Using UPET with PET-OMAD-S, we vary the biaxial strain in the (001) plane for PtIrSiGe (Pm) until its in-plane stress comes to −4.771 GPa, within 0.900 GPa. The available runs cover -3, -1.5, +1.5 and +3 % and no other settings.

The first run, at −3 %, gives −10.036 GPa. So far the result is too low. It is known that more stretching needs more tensile stress. This points to −1.5 % as the next setting, which yields −4.758 GPa. This is within the tolerance, so the search stops here.